Goal: a band gap of 3.001 eV for V2O5 (P-1), within 0.020 eV, by choice of biaxial strain in the (100) plane. The runs are done with HSE06 in VASP 6.6.1. The crystal structures were relaxed with PBE+D3(BJ) before these calculations. The choice of settings is limited to 0, +1, +2 and +3 %.

Starting at +3 % gives 2.845 eV. The first result, taken at an end of the range, was too low. This leaves only one direction open. Running with +2 % gives 2.990 eV. The value is close enough to the target, so the search ends after two runs.